### Tuning the density of BaTiSO2 (Pmm2) through the biaxial strain in the (010) plane

In this section I look for the biaxial strain in the (010) plane that brings the density of BaTiSO2 (Pmm2) to 4.91 g/cm³, within 0.01 g/cm³, with calculations done in MACE 0.3.16 at the MACE-MPA-0+D3(BJ) level. Only the settings -2.4, -1.6, -0.8 and 0 % were available for the runs.

A first run was made at 0 % and gave 4.72 g/cm³.

Physics gives a clear hint here: stretching a crystal usually lowers its density. With the value too low, the next setting to try was −1.6 %, and it produced 4.85 g/cm³.

The last two runs give a straight line that meets the target at roughly −2.34 %, and the run at the closest available setting, −2.4 %, gives 4.91 g/cm³.

This value is sufficiently close to the target, and so no further runs were needed.